Among 13 films with (11-20) faces, the one with an ionisation energy of 4.983 eV is to be found, to within 0.040 eV. The candidates are calculated one at a time in GPAW 26.7.0 with LDA. A different method, r2SCAN, had been used to relax the crystal structures before these calculations were made. The table below gives the band gap for each candidate, as obtained in earlier calculations.

| candidate | crystal structure | film | band gap (eV) |
|---|---|---|---|
| ZnCdTe2(11-20) | P3m1 | 4.4 Å | 2.33 |
| Si4GeSn(11-20) | P3m1 | 4.0 Å, H-capped | 1.93 |
| MgBe2As2(11-20) | P-3m1 | 11.3 Å | 0.88 |
| MgZnTe2(11-20) | R3m | 4.4 Å | 2.72 |
| CdSiTeC(11-20) | R3m | 3.9 Å | 1.37 |
| BeCdHgSe3(11-20) | P3m1 | 8.1 Å | 1.27 |
| AlGeP(11-20) | P3m1 | 9.8 Å | 0.38 |
| GaBN2(11-20) | P3m1 | 7.2 Å | 2.04 |
| Si(11-20) | R-3 | 16.4 Å, H-capped | 0.26 |
| SbAs(11-20) | R3m | 6.1 Å | 0.46 |
| GaInF6(11-20) | R-3 | 12.9 Å | 3.10 |
| Cd2PCl(11-20) | P3m1 | 6.4 Å | 1.00 |
| GaBP2(11-20) | R3m | 3.5 Å | 1.48 |

The choice of candidates can be guided by earlier results for films with (11-20) faces. In those, the ionisation energy was mostly higher when the band gap was larger. A value of 4.465 eV is obtained for Si(11-20), the first candidate. The result lies below the target. For this reason SbAs(11-20) is taken next, as its band gap is larger (0.46 eV). A value of 4.964 eV is obtained. This crystal is therefore the one that was looked for, and the search is complete.